Finding the strain along [010] under uniaxial stress at which YAl2In2N5 (Cm) reaches a target minimum direct gap

The aim is to find the strain along [010] under uniaxial stress at which the minimum direct gap of YAl2In2N5 (Cm) equals 1.27 eV to within 0.01 eV. I use PBE calculations carried out with Quantum ESPRESSO. Calculations were feasible at -2, -1, 0, +1 and +2 % and at no other setting.

A first calculation at +1 % results in 1.35 eV. The value so far exceeds the target. To find the right direction, I make a second run at 0 % and find 1.31 eV. Drawing a straight line through the two most recent results, I place the target at about −1.0 %. The calculation at −1 %, the closest setting available, yields 1.27 eV. This matches the target of 1.27 eV within the tolerance, so I stopped the search after three runs.